Searching sheets that contain antimony for a chosen effective electron mass

Among 8 sheets that contain antimony, one was sought with an effective electron mass of 0.23 mₑ, within 0.01 mₑ. The r2SCAN+D3(BJ) calculations, run in the unnamed plane-wave code, took one candidate at a time.

For each candidate, the minimum direct gap was known from previous calculations. These values are collected in the following table.

| candidate | form | minimum direct gap (eV) |
|---|---|---|
| Bi3SbTe3Se3 | single layer | 1.373 |
| Bi3SbTe6 | single layer | 1.327 |
| Sb6Te4Se4S | single layer | 1.101 |
| Sb4Se3S3 | single layer | 0.961 |
| InSbS | 2 layers | 1.849 |
| Bi2Sb2Te5Se | 3 layers | 0.557 |
| BiSbS2I2 | 2 layers | 1.967 |
| Sb2Te3 | single layer | 1.090 |

For sheets that contain antimony, earlier results suggested that a larger minimum direct gap usually meant a larger effective electron mass, so the search followed that lead. The calculation for Bi3SbTe6, the first candidate, gave 0.11 mₑ. Too low, and the search moved to a larger minimum direct gap, choosing BiSbS2I2 (1.967 eV), which gave 0.34 mₑ. Too high, and the search moved to a smaller minimum direct gap, choosing Bi3SbTe3Se3 (1.373 eV), which gave 0.12 mₑ. That was too low, so the next candidate had a larger minimum direct gap: InSbS, with 1.849 eV. It gave 0.23 mₑ. That was close enough to 0.23 mₑ, so this crystal was the one the search had been looking for. It took four runs.